### Finding the pressure that gives TiSiO4 (I4_1md) a chosen volume per atom

Using rigid-ion Morse in LAMMPS, we look for the pressure that brings the volume per atom of TiSiO4 (I4_1md) to 9.258 Å³, within 0.010 Å³. We treat the settings as a discrete list: 0, 1.5, 3, 4.5 and 6 GPa. A run at any value outside this list is not possible.

A first calculation at 1.5 GPa gives 9.370 Å³. The last value is too high, and pressure lowers the volume per atom. So we step to 4.5 GPa, where the calculation returns 9.264 Å³. We are now within the tolerance, so no further run is needed. The search takes two runs in total.